# Setting the share of Si replaced by Ga to reach a target lattice parameter a in PdSi (Pnma)

Using PBE in VASP 6.6.1, we searched for the share of Si replaced by Ga at which PdSi (Pnma) has a lattice parameter a of 5.68 Å, within 0.01 Å. Only 0, 6.25, 12.5 and 25 % are available as settings for the runs.

The first run, at 6.25 %, gives 5.65 Å. The value is too low, and one run does not show which way to go. A run at 25 % gives 5.74 Å.

A straight line through the last two runs points to about 12.5 %. The run at 12.5 %, the nearest setting, gives 5.68 Å. The result is close enough to 5.68 Å, so no further runs were needed.

We list the runs in the table below. They appear in the order in which they were made.

| share replaced (%) | a (Å) |
|---|---|
| 6.25 | 5.65 |
| 25 | 5.74 |
| 12.5 | 5.68 |